**Finding a set density among crystals of three elements**

Task: among 11 crystals of three elements, find one with a density of 4.10 g/cm³, within 0.20 g/cm³. Method: r2SCAN. Program: VASP 6.6.1. One candidate per run.

For every candidate, the mean atomic mass is known in advance. It is listed below.

\begin{tabular}{lr}
\hline
candidate & mean atomic mass (u) \\
\hline
ZrHf3Se8 (P-42m) & 105 \\
Zr3Si3N8 (C2) & 34 \\
Ca2InPd2 (C2/c) & 82 \\
Ga2InAs3 (P6\_3mc) & 80 \\
NiAg2Sn (P3m1) & 98 \\
MnRuSn4 (I422) & 105 \\
K2BrCl (P4/mmm) & 48 \\
GaAgO2 (P3m1) & 52 \\
LaScAl4 (F-43m) & 49 \\
MgHfO3 (cubic perovskite) & 50 \\
Na3AlF6 (Fm-3m) & 21 \\
\hline
\end{tabular}

For crystals of three elements, earlier results link mean atomic mass and density. A higher mean atomic mass mostly comes with a higher density. The choice below follows this. The search starts with K2BrCl. Result: 2.38 g/cm³. Too low. So the next candidate has a higher mean atomic mass. This is Ga2InAs3, at 80 u. Result: 5.38 g/cm³. This is too high. The next choice is MgHfO3, whose mean atomic mass is lower, at 50 u. It gives 6.33 g/cm³. This step went away from the target, although the rule of thumb said otherwise. So the mean atomic mass does not explain everything. MgHfO3 is set aside, and the search continues. As the value exceeds the target, the next candidate is chosen with a lower mean atomic mass. This is LaScAl4 (49 u), which yields 3.97 g/cm³. This crystal is the one sought. The search ends.